## The volume per atom of CrB2 (P6/mmm) and the biaxial strain in the (0001) plane needed to reach a given value

Using PBEsol in GPAW, we search for the biaxial strain in the (0001) plane at which the volume per atom of CrB2 (P6/mmm) equals 7.382 Å³ to within 0.020 Å³. In answering this, we are restricted to the settings at which a run can be made, namely -1.5, 0, +1.5 and +3 %.

At 0 %, the first calculation gives a value of 7.428 Å³. To correct a value that is too high, we use the fact that stretching a crystal usually gives it more volume. It points to -1.5 % as the next setting, for which we find 7.321 Å³. The search ends without a setting that hits the target. The results for the neighbouring settings -1.5 % and 0 % bracket 7.382 Å³, but neither lies within the tolerance. Interpolating linearly between them, the target would be reached at about -0.6 %, while the closest actual result is that of 0 %, 7.428 Å³.